Which share of Se replaced by Te gives MgSe (rock salt) a bulk modulus of 63.23 GPa, to within 0.70 GPa? This is determined by calculations with PBEsol in the unnamed code. The available settings are 0, 16.7, 66.7, 83.3 and 100 %, and runs at any other setting are not possible.

Run 1, at 83.3 %: 51.60 GPa. The value is too low, and a single point gives no direction. A second run at 16.7 % gives 61.35 GPa. A straight line through the last two runs reaches the target at about 4 %. The nearest available setting is 0 %, which gives 64.82 GPa. The target, 63.23 GPa, lies between the results for 0 % and 16.7 %, which are adjacent settings. Both miss the tolerance. Closest: 0 % (64.82 GPa). A straight line between the two points gives about 8 %.